For Ba2TaIrO6 (P4/mmm), runs with PBEsol in GPAW 26.7.0 search for the biaxial strain in the (001) plane that brings the density to 9.08 g/cm³, within 0.03 g/cm³. Sampling is restricted to 0, +1.5, +3 and +4.5 %, with nothing in between.

At +4.5 %, the first run gives 8.65 g/cm³. So far the result is too low. Because stretching a crystal usually lowers its density, the search turns to +1.5 %. The run there gives 9.07 g/cm³. The target of 9.08 g/cm³ is met within the tolerance, and the search is complete after two runs.